Out of 10 crystals of space group R3m that contain arsenic, which one has a minimum direct gap of 0.205 eV, to within 0.050 eV? I calculated the candidates one by one with LDA in CP2K.

Earlier calculations give the formation energy for every candidate, listed below.

| candidate | formation energy (eV/atom) |
|---|---|
| BAsN2 | −0.2723 |
| MoAsBr | −0.3234 |
| AlGa2BAs4 | −0.1454 |
| Al4GaAs5 | −0.4656 |
| Al4AsP3 | −0.5976 |
| AsPTe2Se | −0.0023 |
| MoAsF | −0.9365 |
| Al3GaAs3P | −0.4835 |
| In4AsP3 | −0.2124 |
| Al2Ga3As3P2 | −0.4436 |

In crystals of space group R3m that contain arsenic, the formation energy and minimum direct gap have tended to move in opposite directions in earlier results: a higher formation energy mostly means a smaller minimum direct gap. That guides the search.

The first candidate is Al4AsP3, with a minimum direct gap of 2.176 eV. Too high, so the next choice is AlGa2BAs4, whose formation energy is higher at −0.1454 eV/atom. The result is 0.228 eV. With this result the crystal counts as a match for 0.205 eV, and no further candidates need to be checked.